Calculations with PET-OMat-S+D3(BJ), performed in UPET, are used to determine the biaxial strain in the (0001) plane at which Ga4SeS3 (P3m1) attains a volume per atom of 22.236 Å³, to within 0.030 Å³. The set of settings at which calculations were possible is limited to 0, +0.5, +1 and +1.5 %.

A first run is made at +1 %, giving 22.624 Å³.

The value obtained so far is too high. Since stretching a crystal usually gives it more volume, the next run uses 0 %, which gives 22.248 Å³.

The result is therefore within the tolerance, and the search concludes.